The aim is an electron affinity of 4.205 eV for CdTe (wurtzite), within 0.030 eV. The thickness of a film with (10-10) faces required is searched for with PW91 in VASP. Prior to these calculations, the structures had been relaxed with r2SCAN. Calculations are available for 4, 7.9, 11.9 and 15.9 Å only.

At 11.9 Å, the first run yields 4.087 eV. As the result is too low and its dependence on the setting is not yet known, 4 Å is tried as a second point. It yields 3.646 eV.

The direction was wrong, so the setting is changed to 15.9 Å, on the opposite side. At 15.9 Å, 4.195 eV is obtained. The target is thus met within the tolerance after three runs.